## Matching a prescribed mean nearest-neighbour distance within crystals of three elements

Which of 16 crystals of three elements has a mean nearest-neighbour distance of 1.8342 Å, to within 0.0400 Å? The mean nearest-neighbour distance is obtained candidate by candidate from PBE calculations in VASP 6.6.1.

For each candidate, the mean atomic mass is available in advance:

```
candidate           mean atomic mass (u)
ZrSn3O8 (P3m1)                      47.9
In8AsN7 (Cm)                        68.2
Ag8SbAs3 (Amm2)                    100.8
SiSnSe4 (F-43m)                     77.1
WMo3C4 (Pmm2)                       65.0
V2Mn2O7 (C2/m)                      29.4
ZnPdW6 (P4/mmm)                    159.4
Cr3SiO8 (Pmmm)                      26.0
PdMoSi2 (P4/mmm)                    64.6
LaNdO3 (P3m1)                       66.2
MnAl2W (P4/mmm)                     73.2
Cs2PbCl6 (Fm-3m)                    76.2
Fe2Ni3Pt2 (I4/mmm)                  96.8
CoNi4Si10 (Immm)                    38.3
Li4CuF5 (R-3m)                      18.6
Ni3Bi2S2 (C2/m)                     94.0
```

In earlier work on crystals of three elements, crystals with a higher mean atomic mass were mostly found to have a larger mean nearest-neighbour distance. The search uses this tendency to select candidates. Calculated first, WMo3C4 has a mean nearest-neighbour distance of 2.1982 Å. A result above the target calls for a crystal with a lower mean atomic mass. The next candidate, V2Mn2O7 (29.4 u), gives 1.8081 Å. This crystal is therefore the one sought, and the search ends.